## Minimum direct gap across single layers that contain chlorine and the search for a target value

The question here is which of 10 single layers that contain chlorine has a minimum direct gap of 3.678 eV, within 0.200 eV. The minimum direct gap is calculated with LDA in CP2K, one candidate at a time.

The table below lists the mean nearest-neighbour distance for each candidate, taken from earlier calculations.

| candidate | mean nearest-neighbour distance (Å) |
|---|---|
| ScTeCl | 2.6798 |
| AsTeCl | 2.6990 |
| BiTeCl | 2.9334 |
| AlClO | 1.9907 |
| SbTeCl | 2.8736 |
| InCl3 | 2.5110 |
| ScAlCl6 | 2.3253 |
| MgCl2 | 2.4994 |
| TiPbI3Cl3 | 2.5526 |
| YTeCl | 2.8319 |

What helps here is that, for single layers that contain chlorine, earlier results show a larger mean nearest-neighbour distance mostly going with a smaller minimum direct gap. I picked candidates on that basis.

1. The first calculation, for AlClO, gave 6.436 eV.
2. The result lies above the target. The next candidate was MgCl2, with a larger mean nearest-neighbour distance of 2.4994 Å, and it gave 5.896 eV.
3. The value is too high, so the next choice was YTeCl, whose mean nearest-neighbour distance is larger at 2.8319 Å. It came out at 2.025 eV.
4. Drawing a straight line through the last two results, the target should lie near a mean nearest-neighbour distance of 2.6899 Å. The closest remaining candidate is AsTeCl (2.6990 Å), which gave 2.144 eV.
5. That is too low, so the next candidate has a smaller mean nearest-neighbour distance: InCl3, with 2.5110 Å. It gave 3.878 eV.

With 3.878 eV, InCl3 meets the target of 3.678 eV. In all, this took five runs.